### How to screen crystals that contain zirconium for a target Young's modulus

In this example, the question is which of 12 crystals that contain zirconium has a Young's modulus of 99.08 GPa, within 10.00 GPa. We calculate the Young's modulus for one candidate at a time, using PET-OMat-S in UPET 0.3.1. The table below collects the volume per atom for all candidates, known from earlier calculations.

```
candidate      structure  volume per atom (Å³)
ZrNb2Mo3N6          P3m1                  10.9
ZrHfNb2N4         Pmc2_1                  11.4
Zr4SiGe3            Pmm2                  21.4
Zr3Hf2N5          I4/mmm                  11.9
ZrHf2W3N6            P-6                  11.8
ZrPt4MoSi6            Pm                  15.7
ZrNiGe2           Pmn2_1                  16.6
ZrMnOsW            I-4m2                  15.6
ZrTiC2              Pmmn                  11.7
Zr4C3N             Pm-3m                  12.8
ZrHf2N2              R3m                  14.2
ZrTi2TaSi6Ge2         C2                  15.4
```

For crystals that contain zirconium, earlier results show a common pattern: when the volume per atom is larger, the Young's modulus is mostly lower. Let's use that to pick candidates.

The first candidate is ZrMnOsW, and its Young's modulus comes out as 178.54 GPa. That is too high, so next is a crystal with a larger volume per atom: ZrNiGe2, at 16.6 Å³. It gives 100.45 GPa. This is the crystal we were looking for, so the search is finished.